At which biaxial strain in the (001) plane does the birefringence of LiZnPS4 (I-4) come to 0.0528, within 0.0030? This is determined below with PBEsol in VASP 6.6.1. The settings considered here are restricted to -4.5, -3, -1.5 and 0 %.

At 0 %, a value of 0.0169 is obtained.

The first calculation used the setting at one end of the range and gave a value below the target. The search was accordingly restricted to the remaining side, where −1.5 % yielded 0.0339.

A linear estimate from the last two runs places the target near −3.2 %. The closest setting available is −3 %, and it yields 0.0508.

This lies within the tolerance, and the search was concluded after three runs.